# Finding a target band gap among crystals that contain sulfur

Among 13 crystals that contain sulfur, we look for a band gap of 0.75 eV, to within 0.10 eV, running HSE06 in VASP for one candidate after another. Prior to these calculations, PBE was used to relax the structures. Known values of mean atomic mass for the candidates are as follows.

| candidate | mean atomic mass (u) |
|---|---|
| Mg5Te2S3 (I-4m2) | 47.29 |
| GaCuSeS (I2_12_12_1) | 61.08 |
| ZnCd2S3 (P3m1) | 64.40 |
| Cd5HgTeSe2S3 (Pm) | 95.36 |
| LiCuAgTeS3I (P1) | 66.13 |
| Zn5TeSe2S2 (I-4m2) | 67.66 |
| In2Cu2Se3S (C2) | 78.21 |
| Zn2SO (P-4m2) | 44.70 |
| Zn5PbSe3S3 (P3m1) | 72.27 |
| Na3Li4AgS4 (P-43m) | 27.74 |
| SrCaTeS (R3m) | 71.84 |
| Li5CuSO2 (P4/mmm) | 18.03 |
| HfSO (half-Heusler) | 75.52 |

Earlier results for crystals that contain sulfur show that those with a higher mean atomic mass mostly have a smaller band gap. This guides the choice.

For Zn2SO, the first candidate, the band gap is 1.76 eV. Too high. Turning to a higher mean atomic mass, the next candidate is Zn5TeSe2S2 (67.66 u), which gives 2.04 eV. Against expectation, Zn5TeSe2S2 lands further from the target. Clearly mean atomic mass alone does not decide, and the search continues. Since the result exceeds the target, In2Cu2Se3S follows, with a higher mean atomic mass of 78.21 u, and yields 0.79 eV. The search ends here, after three runs: this crystal meets the target, 0.75 eV.